Searching among aluminium vacancies for a crystal with a chosen defect formation energy

Calculations at the PET-OMat-S+D3(BJ) level in UPET are used here to find, one by one, which of 12 aluminium vacancies has a defect formation energy of 6.90 eV, within 0.30 eV. Earlier calculations already provide outward shift of the neighbours for all candidates, summarised in this table.

```
candidate	crystal structure	defect	mean outward shift of neighbours (Å)
Al3In2SbAs4	R3m	Al vacancy (site 1 of 3), cell of 29 atoms	-0.265
Al3As2P	P3m1	Al vacancy (next to 3 As and 1 P), cell of 23 atoms	-0.129
AlGa3Sb4	Pmm2	Al vacancy, cell of 31 atoms	-0.395
AlGaInP3	Cm	Al vacancy, cell of 35 atoms	-0.271
AlH3	Fd-3m	Al vacancy, cell of 63 atoms	-0.147
YSc2Al3N6	Cm	Al vacancy (6-fold site), cell of 23 atoms	0.118
Al2InN3	Cmc2_1	Al vacancy (site 1 of 2), cell of 23 atoms	0.225
Al2TeSe	R3m	Al vacancy (next to 1 Al and 3 Te), cell of 27 atoms	-0.712
AlB2P3	P3m1	Al vacancy, cell of 23 atoms	-0.342
AlInSbP	R3m	Al vacancy, cell of 27 atoms	-0.429
Ga3AlN4	Cm	Al vacancy (site 1 of 2), cell of 31 atoms	0.234
Al2GaAs3	P3m1	Al vacancy (site 1 of 2), +1% biaxial strain in the (0001) plane, cell of 53 atoms	-0.298
```

Guiding the choice is a rule from earlier results for aluminium vacancies: a larger outward shift of the neighbours mostly comes with a higher defect formation energy.

The first candidate is the Al vacancy in Al3In2SbAs4, with a defect formation energy of 3.46 eV.

Since the result is too low, the Al vacancy in Al2InN3 is chosen next for its larger outward shift of the neighbours of 0.225 Å, and it gives 9.11 eV.

From the last two results, a straight line points to an outward shift of the neighbours of about 0.033 Å. Closest to that is the Al vacancy in YSc2Al3N6, with 0.118 Å, which gives 6.86 eV.

That matches 6.90 eV closely enough, so the search stops after three runs.